For GaInSb2 (P3m1), the thickness of a film with (11-20) faces that gives an ionisation energy of 4.689 eV, within 0.020 eV, is sought with PBEsol calculations in GPAW 26.7.0. Runs can be made at 4.4, 6.7, 8.9 and 11.1 Å and at no other settings.

At 6.7 Å, the result is 4.936 eV. One run cannot tell which way lowers the value. A run at 8.9 Å gives 4.804 eV.

Going further in the same direction, to 11.1 Å, gives 4.686 eV. The result lies within tolerance, and the search is complete after three runs.